We want to find the biaxial strain in the (001) plane at which ZnS (rock salt) has a density of 5.11 g/cm³, give or take 0.01 g/cm³. To get there we run PBEsol calculations in VASP 6.6.1. The settings we can run are -2.4, -1.6, -0.8 and 0 %, and those are the only ones available to us.

At −2.4 %, our first calculation comes out at 5.25 g/cm³. The value so far is too high. We know that stretching a crystal usually lowers its density, so the next setting should be on the side this points to. That is −1.6 %, and it gives 5.20 g/cm³. Putting a straight line through the last two results puts the target at roughly −0.16 %. The closest setting is 0 %, and there we get 5.11 g/cm³. Close enough, so no further runs are needed.